Finding the strain along [11-20] under uniaxial stress that gives LiNbO2 (P6_3/mmc) the minimum direct gap we want

This example shows how to search for the strain along [11-20] under uniaxial stress that brings the minimum direct gap of LiNbO2 (P6_3/mmc) to 1.444 eV, within 0.009 eV. Each run is an AM05 calculation in VASP 6.6.1. These calculations start from crystal structures that had been relaxed with another method, namely r2SCAN. Each calculation has to use one of the settings listed here: -3, -2, -1 and 0 %.

A first run at -2 % returns 1.497 eV.

This is above the target. To see which way to move, we need a second run, so we try -3 % and get 1.444 eV.

This is within the tolerance, so the search ends here.